Goal: find the pressure at which ZnO (rock salt) has a density of 7.078 g/cm³, within 0.020 g/cm³. We use PBEsol calculations in Quantum ESPRESSO. The data set covers 0, 3, 6 and 12 GPa and no other settings.

We start at 0 GPa. This gives 6.956 g/cm³.
The last value was too low. It is known that pressure raises the density. The next run therefore uses 3 GPa, and the result is 7.064 g/cm³.
The target is met within the tolerance. The search ends after two runs.